Goal: find the pressure at which the lattice parameter b of Pt7Si4 (Imm2) equals 11.80 Å to within 0.01 Å. Method: PBEsol calculations in VASP. For this question, the set of allowed settings is fixed: 0, 2, 4 and 8 GPa.

The first setting tried is 0 GPa, which gives 12.01 Å. At this point the result is too high. It is known that pressure usually shortens the lattice parameters. Applying this, the next setting is 2 GPa, and the run gives 11.95 Å.

A linear estimate from the last two runs puts the target near 7.0 GPa. We use the closest available setting, 8 GPa. It gives 11.80 Å. No further runs are needed, because this value is within the tolerance. In total, the search took three runs.